Adjustment of biaxial strain in the (001) plane to set the volume per atom of Zr2Ni (I4/mcm)

At what biaxial strain in the (001) plane does the volume per atom of Zr2Ni (I4/mcm) equal 17.80 Å³ to within 0.03 Å³? This is determined by EAM calculations in LAMMPS. Calculations are available only at the following settings: -2.4, -1.2, 0, +1.2 and +2.4 %.

At −2.4 % the calculation yields 17.48 Å³. It is known that stretching a crystal usually gives it more volume. With the present value too low, the next run uses −1.2 % and gives 17.62 Å³. A straight line through the two most recent runs puts the target at roughly +0.3 %. The next run uses 0 %, the closest possible setting, and yields 17.78 Å³. The tolerance is met, and no further runs are needed. The search took three runs.

Every run from the preceding description appears in the table below, in sequence.

\begin{tabular}{lr}
\hline
strain (\%) & volume per atom (Å³) \\
\hline
-2.4 & 17.48 \\
-1.2 & 17.62 \\
0 & 17.78 \\
\hline
\end{tabular}